The question was at which share of Hg replaced by Cd the volume per atom of HgTe (zinc blende) would reach 34.519 Å³, within 0.030 Å³, and we answered it with PBE+D3 calculations in GPAW 26.7.0. Only the settings 0, 25, 50, 75 and 100 % are admissible for the calculations.

Our first try was at 50 %, which came out at 34.710 Å³. The value was above the target, but a single point did not show the direction, so we tried 25 % next and got 34.883 Å³.

A straight line through the last two runs reached the target at about 78 %. The nearest setting available was 75 %, and it gave 34.535 Å³. That fell inside the tolerance, and we were done after three runs.